Among 15 crystals of four elements, one with a maximum zone-centre phonon frequency without LO shift of 735 cm⁻¹, within 20 cm⁻¹, is sought. Calculations use SevenNet-0 in SevenNet, one candidate per run. For each candidate, the volume per atom is available from earlier calculations. The values are as follows.

```
candidate    structure  volume per atom (Å³)
Hf2Ru2AsP          P-6                 15.86
Li4YTaO6            C2                 10.53
AlGa3Bi2As2         Cm                 28.17
SrAl2SnO6        I-42m                 10.68
Al4SbAsP2         Pmm2                 23.25
ZrHf2NbN4       P4/mmm                 11.75
CdW2SnO8            P2                 14.04
Sn4Te2SeS         C2/m                 29.40
ZrHfCo4Ni4        Cmmm                 13.32
Al2CuPtRu2        P4mm                 13.59
Zn2Al2CdO6         R3m                 11.51
CaMnIrP2         I-4m2                 15.39
Zr4Cu4HgGe        Cmmm                 17.34
ZnBe3SeO3           Pm                 11.53
TaPb2BiO6         Amm2                 17.74
```

In earlier results for crystals of four elements, the volume per atom and the maximum zone-centre phonon frequency without LO shift mostly move in opposite directions. A candidate with a larger volume per atom is therefore expected to have a lower maximum zone-centre phonon frequency without LO shift.

Candidate one, Zr4Cu4HgGe, yields 245 cm⁻¹. The value is too low. Li4YTaO6, whose volume per atom is smaller at 10.53 Å³, gives 723 cm⁻¹. This is close enough to 735 cm⁻¹. The crystal sought has been found after two runs.